Finding the strain along [001] under uniaxial stress at which Ti2SiGe (Pmmm) reaches a target density

Calculations with MACE-MPA-0 in MACE 0.3.16 are used to find the strain along [001] under uniaxial stress at which the density of Ti2SiGe (Pmmm) equals 5.360 g/cm³ within 0.004 g/cm³. The choice is limited to -3, -2, -1 and 0 %, since calculations are possible at these settings and at no others.

The search begins at 0 %, with a result of 5.276 g/cm³.

It is known that stretching a crystal usually lowers its density. Because the current value is too low, the next run used -1 % and obtained 5.307 g/cm³.

Drawing a straight line through the last two results puts the target near -2.7 %. The run at -3 %, the nearest setting, gives 5.362 g/cm³.

This is within the tolerance. The search is complete after three runs.